At which share of In replaced by Ga does the lattice parameter a of In2O3 (R-3c) reach 5.259 Å, within 0.030 Å? Calculations with PBEsol in VASP answer this. Only the settings 0, 25, 50, 75 and 100 % are available for runs.

Run 1 at 75 %: 5.136 Å. This is too low, and one run does not show which way to go, so a second run is made at 100 %. It gives 5.006 Å.

A straight line through the last two runs reaches the target at about 51 %. The nearest available setting, 50 %, gives 5.267 Å. The tolerance is met, which completes the search after three runs.